The volume per atom of Al2O3 (R-3c) as a function of biaxial strain in the (0001) plane, with a search for a target value

Using MACE-MPA-0+D3(BJ) in MACE, I searched for the biaxial strain in the (0001) plane that gives Al2O3 (R-3c) a volume per atom of 8.72 Å³, within 0.03 Å³. The available settings are -2, -1, 0, +1 and +2 %, and I have no runs between them.

At 0 %, the first result is 8.58 Å³. The last result was too low. Since stretching a crystal usually gives it more volume, the target lies toward +1 %, and that run gave 8.70 Å³. This result is within the tolerance, which ends the search after two runs.